On the biaxial strain in the (0001) plane required for a given mean nearest-neighbour distance of MgS (wurtzite)

The question is at which biaxial strain in the (0001) plane the mean nearest-neighbour distance of MgS (wurtzite) reaches 2.448 Å, within 0.001 Å. I approached it with PET-OMat-S calculations in UPET. Please keep in mind that only -1.6, -0.8, 0, +0.8 and +1.6 % can be computed. Intermediate settings are not accessible.

At 0 %, the calculation gives 2.464 Å. Because stretching a crystal usually moves its atoms apart, and the current value is too high, the appropriate next step is -0.8 %. The run there gives 2.457 Å.

Drawing a straight line through the two most recent points puts the target near -1.83 %, so the next run is at -1.6 %, the closest setting available, and it yields 2.448 Å. With the result inside the tolerance, the search stops at this point.